Target: a density of 6.17 g/cm³ (within 0.02 g/cm³) for NbGeC2 (P3m1). The biaxial strain in the (0001) plane is varied and each setting is calculated with PBEsol in VASP 6.6.1. Calculations are available only at -2, -1, 0, +1 and +2 %.

Starting at 0 %, the run gives 6.07 g/cm³.

The value so far is too low. Since stretching a crystal usually lowers its density, the next run uses -1 %, which gives 6.16 g/cm³. With this run the target of 6.17 g/cm³ is reached within the tolerance, after two runs in all.